Goal: an effective electron mass of 0.271 mₑ ± 0.030 mₑ among 15 crystals of space group Imm2. Candidates are calculated one by one (r2SCAN, GPAW). Band gap for each candidate, from earlier calculations:

```
candidate     band gap (eV)
Al2GaSb3              1.088
AlB3P2N2              1.189
SiGeSn2O8             2.514
Cu2GeTeS2             0.324
Zr2Pb4Sb2O13          1.901
Zn3Te2Se              1.602
Sc3AlInN5             1.267
TiSi4C5               1.540
B3As2N                0.360
NaLaHf2O6             4.675
SrCaHf2O6             4.707
AlIn2As2P             1.054
GaB2Sb2As             0.603
Si3Sn2O10             3.970
Sn2SeS3               1.042
```

For crystals of space group Imm2, earlier results link a larger band gap mostly to a larger effective electron mass. The next candidate is picked accordingly.

Sc3AlInN5 comes first and yields 0.374 mₑ. To come down, the search turns to a smaller band gap: GaB2Sb2As (band gap 0.603 eV) yields 0.305 mₑ. The result is too high. B3As2N, with the smaller band gap of 0.360 eV, follows and gives 0.360 mₑ. B3As2N moves away from the target, so band gap is not the only factor. Continuing. To come down, the search turns to a smaller band gap: Cu2GeTeS2 (band gap 0.324 eV) yields 0.257 mₑ. The result meets 0.271 mₑ within the tolerance, and this crystal is the one looked for.